Tuning the band gap of ZrSnO4 (P-3m1) by biaxial strain in the (0001) plane

At which biaxial strain in the (0001) plane does the band gap of ZrSnO4 (P-3m1) come to 2.080 eV, within 0.030 eV? Calculations with PBE in FLEUR answer this. Before these calculations, all structures had been relaxed with PBE+D3(BJ). Runs are available only at the following settings: -1.5, -0.75, 0, +0.75 and +1.5 %.

The search starts at 0 %, which gives 2.225 eV.

The value is above the target, and a single run cannot tell the direction. A second run at -0.75 % gives 2.359 eV.

A straight line through the last two runs reaches the target at about +0.81 %. The nearest available setting is +0.75 %, which gives 2.090 eV.

The result lies within the tolerance, and the search is finished.